Finding the biaxial strain in the (0001) plane that gives WS2 (P6_3/mmc) the wanted electronic permittivity

Goal: find the biaxial strain in the (0001) plane at which the electronic permittivity of WS2 (P6_3/mmc) is 11.744, give or take 0.030. The calculations are done with PBE+D3(BJ) in VASP. Runs can only be done at the following settings: 0, +1.2, +2.4 and +3.6 %.

Starting at 0 %, we get 11.609.

The first run already used the setting at one end of the range, and the result came out too low. That leaves only the settings on one side, so the next run uses +2.4 %, which gives 11.936.

From a straight line through the last two points, the target should be at roughly +1.0 %. At +1.2 %, the nearest setting, we get 11.743.

The target of 11.744 is met within the tolerance, and the search ends here.

The table below collects every run from this page, in the order they were made.

```
strain (%)	electronic relative permittivity
0	11.609
2.4	11.936
1.2	11.743
```